The task is to find the biaxial strain in the (010) plane at which ScInCu2O4 (C2/m) has a mean nearest-neighbour distance of 1.868 Å, within 0.003 Å, using PBEsol in VASP. Calculations are available only at the following settings: -4.5, -3, -1.5 and 0 %.

The run at 0 % comes first and gives 1.901 Å. The value so far is too high. Since stretching a crystal usually moves its atoms apart, the next run uses −1.5 %, which gives 1.885 Å. A linear estimate from the last two runs points to about −3.1 %. The closest setting available is −3 %, which gives 1.866 Å. The value falls inside the tolerance around the target, 1.868 Å, and the search ends.